Screening of crystals that contain silicon for a chosen value of the density

Among 14 crystals that contain silicon, I look for a density of 7.435 g/cm³ within 0.200 g/cm³. Each candidate is calculated in turn with BLYP in Quantum ESPRESSO.

I use the known mean atomic mass of the candidates, given below, to guide the search.

```
candidate     structure  mean atomic mass (u)
HfSiO4             Cmmm                    45
Ti2IrSi2         P4/mbm                    69
TiIrSi2          P4/mmm                    74
Si3C              P-4m2                    24
SiC         zinc blende                    20
TiPtSi2          P4/mmm                    75
Ti2PtSi2         P4/mbm                    69
FeRu2Si         Heusler                    72
SnSiO4             Cmmm                    35
SiO2             P6_322                    20
LaNbSiGeO8        I-4m2                    38
SiGeO4             Cmmm                    27
SiC3              P-4m2                    16
SiC              P6_3mc                    20
```

Since earlier results for crystals that contain silicon mostly pair a higher mean atomic mass with a higher density, I use the mean atomic mass to pick which candidate to try.

SiGeO4 is calculated first and gives 4.992 g/cm³. The result falls short of the target. I therefore choose HfSiO4, whose mean atomic mass is higher at 45 u, and obtain 7.007 g/cm³. Since the value is too low, the next candidate should have a higher mean atomic mass. I take Ti2PtSi2 (69 u), which yields 7.402 g/cm³. The value agrees with 7.435 g/cm³ within the tolerance, so this crystal is the answer to the search.